# Selection of a crystal with a required degree of spin polarisation near the Fermi level from crystals of space group Pm-3m that contain carbon

From a set of 13 crystals of space group Pm-3m that contain carbon, a crystal with a degree of spin polarisation near the Fermi level of 80.5 % (tolerance 2.0 %) is sought. The calculations are carried out with PBE in GPAW 26.7.0, for one candidate at a time. The following table lists the candidates together with their mean atomic mass, which is already known.

| candidate | mean atomic mass (u) |
|---|---|
| Mn3AsC | 50 |
| ZnFe3C | 49 |
| LiCo3C | 39 |
| Mn3SnC | 59 |
| Mn3GeC | 50 |
| MgCo3C | 43 |
| AlFe3C | 41 |
| Mn3GaC | 49 |
| CaNi3C | 46 |
| Mn3ZnC | 48 |
| Mn3AlC | 41 |
| InFe3C | 59 |
| Co3PbC | 79 |

Among crystals of space group Pm-3m that contain carbon, earlier results indicate that a higher mean atomic mass mostly goes with a lower degree of spin polarisation near the Fermi level. The choice of candidates follows this trend. Mn3SnC is taken as the starting candidate, and its degree of spin polarisation near the Fermi level is found to be 37.0 %. With the value too low, LiCo3C is chosen next for its lower mean atomic mass of 39 u. The calculation returns 79.5 %. The deviation from the target is within the tolerance, which identifies this crystal as the one sought.